Objective: a work function of 3.12 eV ± 0.07 eV among 10 films with (110) faces that contain carbon. Method: PBE in Quantum ESPRESSO, one candidate per run. Table of mean nearest-neighbour distances for all candidates, taken from earlier calculations:

| candidate | crystal structure | film | mean nearest-neighbour distance (Å) |
|---|---|---|---|
| Hf3TiC2N2(110) | P4mm | 9.1 Å | 2.160 |
| ZrTaC2(110) | P4/mmm | 4.6 Å | 2.205 |
| LiScBC2(110) | – | 9 Å, Li at the surface | 1.723 |
| TiTaNbC3(110) | I4mm | 8.9 Å | 2.120 |
| ScGaBC2(110) | – | 9 Å, Ga at the surface | 1.754 |
| NbC(110) | zinc blende | 6.8 Å | 2.034 |
| Fe3C2(110) | I4/mmm | 8.0 Å | 1.875 |
| ZrInCN(110) | P4/mmm | 4.6 Å | 2.164 |
| Nb2SiC(110) | P4/mmm | 7.3 Å | 2.285 |
| ScBeBC2(110) | – | 9 Å, Be at the surface | 1.687 |

Guiding rule, from earlier results for films with (110) faces that contain carbon: the mean nearest-neighbour distance and the work function mostly move in opposite directions, so a larger mean nearest-neighbour distance points to a smaller work function.

Run 1: TiTaNbC3(110), 3.72 eV.

The result is too high. ZrTaC2(110), with a larger mean nearest-neighbour distance (2.205 Å), follows and gives 3.08 eV.

The search ends here with this crystal. Total: two runs.